The question is at which biaxial strain in the (110) plane the mean nearest-neighbour distance of Zr3HfC4 (Pm-3m) reaches 2.301 Å, within 0.004 Å. We answer it with PBEsol calculations in the unnamed code. The available runs are at -2.4, -1.2, 0, +1.2 and +2.4 % only.

Run one, at +2.4 %: 2.341 Å. The current value is too high, and stretching a crystal usually moves its atoms apart. So the next run uses +1.2 %. The result is 2.333 Å. Drawing a line through the last two points puts the target near -3.6 %. We take -2.4 %, the closest option, and get 2.271 Å. From the last two runs, a straight line gives about -0.7 %. Closest available is -1.2 %, which gives 2.299 Å. That is inside the tolerance. No further runs are needed.